Calculations with vdW-DF-C09 in SIESTA determine the mean nearest-neighbour distance of 12 crystals that contain cadmium, one at a time, until one comes to 2.79 Å, within 0.02 Å.

The table lists the known mean atomic mass of every candidate.

```json
[
  {"candidate": "Ca2CdN2 (I4/mmm)", "mean atomic mass (u)": 44},
  {"candidate": "CdPbO2 (P4mm)", "mean atomic mass (u)": 88},
  {"candidate": "CdGeP2 (I-42d)", "mean atomic mass (u)": 62},
  {"candidate": "CdPbSeS (R3m)", "mean atomic mass (u)": 108},
  {"candidate": "In2CdO4 (spinel)", "mean atomic mass (u)": 58},
  {"candidate": "CaZnCdS3 (P3m1)", "mean atomic mass (u)": 52},
  {"candidate": "CdSb2 (Pna2_1)", "mean atomic mass (u)": 119},
  {"candidate": "MgCdTe2 (R3m)", "mean atomic mass (u)": 98},
  {"candidate": "CdN2 (Pna2_1)", "mean atomic mass (u)": 47},
  {"candidate": "Cd3Sn5S8 (Fmm2)", "mean atomic mass (u)": 74},
  {"candidate": "CdZnS2 (P3m1)", "mean atomic mass (u)": 60},
  {"candidate": "CdSn3S4 (C2/m)", "mean atomic mass (u)": 75}
]
```

For crystals that contain cadmium, earlier results link the mean atomic mass to the mean nearest-neighbour distance: where the mean atomic mass is higher, the mean nearest-neighbour distance is mostly larger. The choice of candidates follows this.

For Ca2CdN2, the first candidate, the mean nearest-neighbour distance comes out as 2.19 Å. The result falls short of the target. CdPbO2, whose mean atomic mass is higher at 88 u, follows and gives 2.30 Å. The target lies above this value, so CdSb2, at a higher mean atomic mass of 119 u, is calculated next: 2.79 Å. The search ends with this crystal, which meets the target of 2.79 Å after three runs.